# A hunt through crystals of three elements for a given volume per atom

Which of 14 crystals of three elements has a volume per atom of 19.100 Å³, within 0.800 Å³? We calculate the volume per atom of one candidate at a time with r2SCAN+rVV10 in VASP. The mean atomic mass of every candidate is already known, as the table below lists.

<table>
<tr><th>candidate</th><th>mean atomic mass (u)</th></tr>
<tr><td>GeSb2Te4 (I-4m2)</td><td>118.1</td></tr>
<tr><td>GaGeTe3 (P-31m)</td><td>105.0</td></tr>
<tr><td>GePb5O8 (P-1)</td><td>88.3</td></tr>
<tr><td>Ga2GeTe4 (R3m)</td><td>103.2</td></tr>
<tr><td>In2SbAs (P-4m2)</td><td>106.6</td></tr>
<tr><td>LiIr2Sn (Heusler)</td><td>127.5</td></tr>
<tr><td>SnPbO2 (Pbcm)</td><td>89.5</td></tr>
<tr><td>Lu2Ge2O5 (P-3m1)</td><td>63.9</td></tr>
<tr><td>BaPbO3 (I4/mcm)</td><td>78.5</td></tr>
<tr><td>Ga2Ge2O5 (P-3m1)</td><td>40.5</td></tr>
<tr><td>CrMoN2 (Pmm2)</td><td>44.0</td></tr>
<tr><td>WTeS (P6_3mc)</td><td>114.5</td></tr>
<tr><td>TiVGe (P4/nmm)</td><td>57.1</td></tr>
<tr><td>Hg2TeS (P-4m2)</td><td>140.2</td></tr>
</table>

The search draws on a trend in earlier results for crystals of three elements. Those with a higher mean atomic mass mostly show a larger volume per atom.

First up is GePb5O8, yielding 15.919 Å³. The result falls short. The next candidate, Ga2GeTe4, has a higher mean atomic mass of 103.2 u and yields 27.030 Å³. Drawing a straight line through the latest two points, we expect the target at a mean atomic mass of about 92.6 u. SnPbO2, with 89.5 u, is the nearest choice and returns 18.600 Å³. The result meets the target of 19.100 Å³, so this crystal is the answer.